# Determination of the biaxial strain in the (001) plane yielding a specified strain normal to the plane for Si4SnC5 (I-4m2)

Calculations with PBE in SIESTA were used to find the biaxial strain in the (001) plane at which Si4SnC5 (I-4m2) attains a strain normal to the plane of 0.51 %, within 0.10 %. Only the values -1.5, -0.75, +0.75 and +1.5 % can be sampled in the calculations.

The first run, at +0.75 %, gave -0.53 %. The result up to this point was too low. This, together with the fact that a crystal that is stretched in a plane usually gets thinner across it, led to -1.5 % being calculated next, and 1.03 % was obtained. A linear estimate from the last two runs places the target near -0.75 %. The run was made at -0.75 %, the closest setting available, and gave 0.51 %. As this falls within the tolerance, no further settings were examined.